This search looks for the pressure that brings the mean nearest-neighbour distance of Cu2O (Pn-3m) to 1.795 Å within 0.004 Å. All runs use PBEsol in VASP. The available settings were limited to 0, 5, 10, 15 and 20 GPa.

The first run, at 20 GPa, gives 1.762 Å. It is known that pressure usually brings the atoms closer together. With the current value too low, this points to 15 GPa, and the result there is 1.777 Å. Drawing a straight line through the last two results puts the target at about 9.0 GPa. Of the available settings, 10 GPa is nearest, and it gives 1.793 Å. With this value inside the tolerance, the search stops after three runs.

The table that follows gives every run in the sequence in which it was carried out.

| pressure (GPa) | mean nearest-neighbour distance (Å) |
|---|---|
| 20 | 1.762 |
| 15 | 1.777 |
| 10 | 1.793 |